Using MACE-MPA-0 in MACE, I searched 10 crystals with the cubic perovskite structure for a Debye temperature of 656 K, within 10 K, one calculation at a time.

For every candidate, the mean atomic mass is already known:

| candidate | mean atomic mass (u) |
|---|---|
| CaGeO3 | 32.1 |
| KTaO3 | 53.6 |
| YTiO3 | 37.0 |
| BaTiS3 | 56.3 |
| ScInO3 | 41.6 |
| LuGaO3 | 58.5 |
| SnSiO3 | 39.0 |
| KNbO3 | 36.0 |
| HfPbO3 | 86.7 |
| MnTlF3 | 63.3 |

Among crystals with the cubic perovskite structure, earlier results suggest that a higher mean atomic mass mostly goes with a lower Debye temperature. That gave me a way to choose.

I began with MnTlF3 and got 265 K. That is too low, so next comes a crystal with a lower mean atomic mass: CaGeO3, with 32.1 u. It gives 722 K. The linear estimate from the last two results is a mean atomic mass of about 36.6 u. YTiO3, with 37.0 u, is nearest among those left and gives 582 K. Drawing a straight line through the last two results, I expect the target near a mean atomic mass of 34.4 u. The closest candidate left is KNbO3, at 36.0 u, which gives 662 K. This is the crystal I was looking for, and the search ends after four runs.